**The lattice parameter a of NbGe2B (R3m) as a function of pressure**

We want to find the pressure at which NbGe2B (R3m) has a lattice parameter a of 3.1930 Å, to within 0.0050 Å. The calculations use SevenNet-0 in SevenNet 0.13.0. Keep in mind that the runs are limited to 0, 5, 10, 15 and 20 GPa.

A first run at 0 GPa comes out at 3.2506 Å. We are too high at the moment. Recall that pressure usually shortens the lattice parameters. Following that, we try 5 GPa next, which gives 3.2311 Å. The last two runs, joined by a straight line, point to roughly 14.8 GPa. We take 15 GPa, the nearest option, which gives 3.1841 Å. With the target enclosed by 5 GPa and 15 GPa, we pick 10 GPa from between them and get 3.2070 Å. The target of 3.1930 Å lies between the results for 10 GPa and 15 GPa, but neither is within the tolerance. The closest is 15 GPa, with 3.1841 Å. A straight line between the two results would reach the target at about 13.1 GPa.